The question is at which pressure the lattice parameter a of ZrHf2O6 (I4/mmm) reaches 3.56 Å, within 0.01 Å. I answered it with PBEsol calculations in VASP. Only the following settings are available for the runs: 0, 4, 8 and 12 GPa.

The run at 8 GPa is the starting point, and it yields 3.53 Å.
The value so far is too low. Since pressure usually shortens the lattice parameters, the next setting to try is 0 GPa, and that gives 3.56 Å.
The result is within the tolerance around the target, which ends the search after two runs.